For Si2GeC (P3m1), the biaxial strain in the (0001) plane is varied until the volume per atom equals 14.579 Å³ within 0.030 Å³. Each run uses PET-OMAD-S in UPET. Runs are possible only at the following settings: -3, -1.5, 0, +1.5 and +3 %.

The first run, at 0 %, gives 14.943 Å³. -1.5 % is chosen next because the value so far is too high and stretching a crystal usually gives it more volume. It gives 14.644 Å³. The previous step went the right way but fell short. At -3 %, further along, the result is 14.562 Å³. That lies within the tolerance, so no further run is needed. Total: three runs.